At what shear strain between [1-100] and [11-20] does the minimum direct gap of Al4TeSe2S (P3m1) reach 1.193 eV, within 0.006 eV? To be settled by PBE+D3(BJ) calculations in CP2K. Calculations are limited to the settings 0, +0.75, +1.5 and +2.25 %.

First run at 0 %: 1.312 eV. An end setting was used first and its value is too high. Only one side is left to search, and +1.5 % comes next, with 1.233 eV.

A straight line through the last two runs reaches the target at about +2.26 %. Nearest available setting is +2.25 %, which gives 1.190 eV. This is close enough to 1.193 eV, so the search ends here, after three runs.